**How the biaxial strain in the (010) plane sets the volume per atom of Ti3VSi4 (Pmmm)**

The aim here is to find the biaxial strain in the (010) plane at which Ti3VSi4 (Pmmm) has a volume per atom of 14.039 Å³, give or take 0.030 Å³, using calculations with PBE in Quantum ESPRESSO 7.5. The choice is limited, as the calculations can be carried out only at -3, -1.5, 0, +1.5 and +3 %.

We begin at 0 %, which yields 14.223 Å³. At this point the value is too high. It is well established that stretching a crystal usually gives it more volume, so −1.5 % is the sensible next step. It gives 14.031 Å³. That lies within the tolerance, and no further runs are needed. An interpolation between the runs places the exact value of 14.039 Å³ at about −1.44 %.